### Setting the biaxial strain in the (0001) plane to reach a wanted density for Ta2C (CdI2 type)

The task: find the biaxial strain in the (0001) plane at which Ta2C (CdI2 type) has a density of 16.021 g/cm³, give or take 0.040 g/cm³. Each trial is a PBEsol calculation run in the unnamed plane-wave code. Only the settings -3.6, -2.4, -1.2 and 0 % are open to us, so we work with these.

As a starting point we take 0 %, which gives 15.206 g/cm³. So far the result is too low. Here it helps that stretching a crystal usually lowers its density. Following that, we move to −1.2 %, which gives 15.469 g/cm³. The last two runs define a straight line that meets the target at around −3.7 %. At −3.6 %, the closest setting, we get 16.017 g/cm³. This is within the tolerance, so the search ends here.